# Volume per atom of TaAgO3 (Fd-3m) as a function of biaxial strain in the (110) plane

A series of MACE-MPA-0 calculations with MACE was used to identify the biaxial strain in the (110) plane at which the volume per atom of TaAgO3 (Fd-3m) comes to 14.245 Å³, within 0.040 Å³. Calculations are available only at the following settings: -2.4, -1.2, 0, +1.2 and +2.4 %.

The first setting, 0 %, gives a value of 14.639 Å³. It is known that stretching a crystal usually gives it more volume. As the value so far was too high, the search moved to -2.4 %, where the result was 14.273 Å³. The tolerance is thus satisfied, and the search terminates after two runs.